The target was a formation energy of -1.58 eV/atom, within 0.10 eV/atom, among 13 crystals of four elements. Each candidate was calculated separately with SevenNet-l3i5 in SevenNet. Before the search, the mean nearest-neighbour distance of each candidate was known from earlier calculations. The values were these.

| candidate | mean nearest-neighbour distance (Å) |
|---|---|
| Cd3HgPd3Sn (Pm) | 2.808 |
| Al2CuAgO4 (P-6m2) | 1.931 |
| Zn2CuSnO4 (C2/m) | 1.958 |
| GeSnTeSe (R3m) | 2.863 |
| Na2ZnGeO4 (C2/m) | 2.074 |
| K2TaBiO6 (Fm-3m) | 2.192 |
| KLaRu2Se6 (P4/mmm) | 2.644 |
| HfWCN (P3m1) | 2.196 |
| Sr2SiGeO6 (Pmma) | 2.015 |
| KLaNb2O6 (I-42m) | 2.172 |
| La2HfPbO6 (R-3) | 2.202 |
| Hf3V3Al6C10 (P-3m1) | 2.075 |
| BaSrTi2O6 (Cm) | 2.053 |

Since earlier results for crystals of four elements had mostly paired a larger mean nearest-neighbour distance with a higher formation energy, this relation was used to pick the next candidate.

The first candidate, Sr2SiGeO6, gave a formation energy of -2.44 eV/atom. A result that low called for a larger mean nearest-neighbour distance. The next candidate, HfWCN, with a mean nearest-neighbour distance of 2.196 Å, gave -0.70 eV/atom. A straight line through the last two results put the target at a mean nearest-neighbour distance of about 2.104 Å. Of the remaining candidates, Hf3V3Al6C10 (2.075 Å) came nearest and gave -0.44 eV/atom. Contrary to the rule of thumb, Hf3V3Al6C10 gave a result further from the target. The mean nearest-neighbour distance evidently did not decide everything, and the search continued. A result that high called for a smaller mean nearest-neighbour distance. The next candidate, BaSrTi2O6, with a mean nearest-neighbour distance of 2.053 Å, gave -3.12 eV/atom. The result fell short of the target, and Na2ZnGeO4, whose mean nearest-neighbour distance was 2.074 Å, was chosen for its larger mean nearest-neighbour distance. It gave -1.62 eV/atom. With this result, the crystal that had been sought was found after five runs.